# Strain along [001] under uniaxial stress needed for a given density in ZrTiSi3Ge (C2)

Calculations with PET-MAD-S 1.6, run in UPET 0.3.1, were used to find the strain along [001] under uniaxial stress that brings the density of ZrTiSi3Ge (C2) to 5.09 g/cm³, allowing a deviation of 0.01 g/cm³. For this question the available runs cover 0, +1.2, +2.4 and +3.6 % only.

The opening run is made at 0 % and comes out at 5.19 g/cm³. So far the result is too high. It is known that stretching a crystal usually lowers its density, so +2.4 % is the natural next step, and it gives 5.12 g/cm³. A straight line through the last two runs reaches the target at about +3.4 %. The nearest available setting is +3.6 %, which gives 5.09 g/cm³. The result lies within the allowed deviation from the target, so the search ends after three runs.